Among 11 crystals that contain strontium, we look for one whose maximum zone-centre phonon frequency without LO shift equals 351.59 cm⁻¹ within 20.00 cm⁻¹. The unnamed code calculates the maximum zone-centre phonon frequency without LO shift at the r2SCAN level for one candidate at a time.

The table below lists the bulk modulus of each candidate from earlier calculations.

```
candidate,bulk modulus (GPa)
SrAl2Ga2 (P-3m1),48.14
SrAuGe3 (I4mm),73.75
SrCu2N2 (P2/m),83.52
SrZrAg2S4 (Cmm2),56.60
SrSn2PbO6 (Fm-3m),168.90
SrNiWAs2 (I-4m2),80.34
SrCeO3 (P3m1),111.32
SrTiO3 (I4/mcm),186.27
SrSi2 (R-3m),60.57
SrMnSeO6 (P312),119.55
SrSi2 (CdI2 type),59.93
```

The choice draws on earlier results for crystals that contain strontium: where the bulk modulus is higher, the maximum zone-centre phonon frequency without LO shift is mostly higher as well.

Starting with SrSi2 (R-3m), we obtain 403.27 cm⁻¹. The result exceeds the target. We move to a lower bulk modulus and take SrAl2Ga2 (48.14 GPa), which yields 253.24 cm⁻¹. The linear estimate from the last two results points to a bulk modulus near 56.29 GPa. We take SrZrAg2S4 (56.60 GPa), the nearest of those left, and get 347.03 cm⁻¹. That value meets the target, which identifies this crystal and ends the search.